Which of 10 crystals that contain germanium has a reflectance at 589 nm of 11.13 %, within 2.00 %? To find out, the reflectance at 589 nm is calculated with PBEsol in VASP for one candidate at a time. The following table gives the band gap for each candidate. All values come from earlier calculations.

<table>
<tr><th>candidate</th><th>band gap (eV)</th></tr>
<tr><td>GePbP2 (I-42d)</td><td>0.00</td></tr>
<tr><td>Li8GeSnO8 (Amm2)</td><td>3.21</td></tr>
<tr><td>HfGeO3 (cubic perovskite)</td><td>1.46</td></tr>
<tr><td>CdGeP2 (P-4m2)</td><td>0.00</td></tr>
<tr><td>MoGe2 (P6_222)</td><td>0.00</td></tr>
<tr><td>BeGeP2 (I-42d)</td><td>0.74</td></tr>
<tr><td>ZnCu2GeS4 (I-4)</td><td>0.65</td></tr>
<tr><td>NiIrGe2 (Pmc2_1)</td><td>0.00</td></tr>
<tr><td>Sc2Ge2O7 (C2/m)</td><td>4.32</td></tr>
<tr><td>GeSnP2 (I-42d)</td><td>0.00</td></tr>
</table>

The search is guided by a trend seen in earlier results for crystals that contain germanium, namely that those with a larger band gap mostly have a lower reflectance at 589 nm. Starting with BeGeP2, we obtain a reflectance at 589 nm of 36.43 %. The result lies above the target, and we therefore turn to a crystal with a larger band gap: Sc2Ge2O7, whose band gap is 4.32 eV. It gives 11.71 %. With this value inside the tolerance, the search is complete after two runs, and this crystal is the one sought.